### How the strain along [0001] under uniaxial stress sets the Fermi velocity of CuSn (NiAs type)

The aim here is to find the strain along [0001] under uniaxial stress at which CuSn (NiAs type) has a Fermi velocity of 11.46 ×10⁵ m/s, give or take 0.01 ×10⁵ m/s, using calculations with PBEsol in the unnamed plane-wave code. The choice is limited, as the calculations can be carried out only at -2, -1, 0, +1 and +2 %.

We begin at 0 %, which yields 11.56 ×10⁵ m/s. So far the value is too high, and with a single run there is no telling which direction helps. At -1 %, the second run gives 11.64 ×10⁵ m/s. If the last two results are joined by a straight line, the target lies at about +1.2 %. The nearest setting available, +1 %, gives 11.49 ×10⁵ m/s. The last step went the right way but not far enough, so the next run is at +2 %, further on. It gives 11.46 ×10⁵ m/s. The result is within the tolerance, so the search finishes after four runs.